For Cu3Te2 (P4mm), the biaxial strain in the (001) plane is sought at which the volume per atom equals 20.4 Å³ to within 0.1 Å³. The runs are done with PET-OMat-S in UPET 0.3.1. The available settings are limited to 0, +1.5, +3 and +4.5 %.

A first calculation at 0 % yields 19.8 Å³. It is known that stretching a crystal usually gives it more volume. The value so far being too low, +3 % was chosen next and gave 20.4 Å³. The target of 20.4 Å³ is met within the tolerance, and the search is complete.